The goal is a static permittivity of 16, within 1. The candidates are 9 crystals of space group P6_3mc. We compute them one by one using PBE+D3(BJ) in VASP.

From earlier calculations, we already know the minimum direct gap of each candidate. Here they are.

```
candidate  minimum direct gap (eV)
WTeSe                          1.4
CaI2                           4.1
WTeS                           1.5
CdCl2                          3.5
SnO2                           1.6
CdI2                           2.3
CdBr2                          2.8
Al2SeS                         2.4
MoSeS                          1.6
```

Here is a rule of thumb for crystals of space group P6_3mc. When the minimum direct gap is larger, the static permittivity is mostly lower. Earlier results support this, and we use it to choose.

First up is CdCl2, which gives 7. Below target. We go to WTeSe, with its smaller minimum direct gap of 1.4 eV, and get 16. This is close enough to 16. So this crystal is the one we wanted.